The aim is to find, among 8 crystals that contain silicon, one with a density of 2.3 g/cm³ (tolerance 0.2 g/cm³). Candidates are calculated one by one using PBE in VASP 6.6.1. For reference, the mean atomic mass of every candidate is given below.

| candidate | structure | mean atomic mass (u) |
|---|---|---|
| SiF2 | P-6m2 | 22.03 |
| PrBe3Si | P2/m | 39.21 |
| NiSi3 | Pm-3n | 35.74 |
| SiC | Fmm2 | 20.05 |
| Li2Au3Si2 | P-4m2 | 94.42 |
| Y3SiC | Pmc2_1 | 61.36 |
| Ni3Si | Im-3m | 51.04 |
| Si3Ge | Pm-3n | 39.22 |

Earlier work on crystals that contain silicon suggests that their mean atomic masses and densities mostly rise together, a higher mean atomic mass going with a higher density. That guided the selection here. First candidate: Li2Au3Si2, 9.6 g/cm³. Too high. Moving to a lower mean atomic mass, the search takes SiF2, at 22.03 u, which returns 2.3 g/cm³. The result lies within the tolerance, which makes this the crystal being looked for.